Finding a crystal with a given formation energy among crystals that contain lanthanum

Which of 14 crystals that contain lanthanum has a formation energy of −2.6363 eV/atom, within 0.1000 eV/atom? We calculated the formation energy with PBE in VASP, one candidate at a time.

Earlier calculations give the mean nearest-neighbour distance of every candidate. These values are listed below.

| candidate | structure | mean nearest-neighbour distance (Å) |
|---|---|---|
| LaAgAu | P-6m2 | 2.96 |
| LaGaO3 | Pnma | 2.09 |
| NaLaTi2O6 | Imm2 | 2.03 |
| La2MgCdAg4 | P4/mmm | 3.13 |
| LaLu2YO6 | P4/mmm | 2.27 |
| LaMg2In9 | P-3m1 | 3.29 |
| LaEuAl8 | Cmmm | 2.75 |
| BaLaSn2O6 | R32 | 2.24 |
| LaFePtSi2 | I-4m2 | 2.56 |
| SrLaZnSbO6 | F-43m | 2.16 |
| La2GePbO6 | I4/m | 2.07 |
| Sr2LaBiO6 | P4/mmm | 2.37 |
| LaSiGe | I-4m2 | 2.71 |
| LaNbPb2O6 | C2/m | 2.14 |

Earlier results for crystals that contain lanthanum show that those with a larger mean nearest-neighbour distance mostly have a higher formation energy. We used this to guide the choice. For LaNbPb2O6, the first candidate, the formation energy is −2.2703 eV/atom. The result exceeds the target. NaLaTi2O6, with its smaller mean nearest-neighbour distance of 2.03 Å, gives −3.0485 eV/atom. The linear estimate for the mean nearest-neighbour distance is 2.09 Å. Among those left, LaGaO3 is closest, at 2.09 Å. Its value is −2.6834 eV/atom. The result lies within the tolerance. This crystal is the one sought for a target of −2.6363 eV/atom, found after three runs.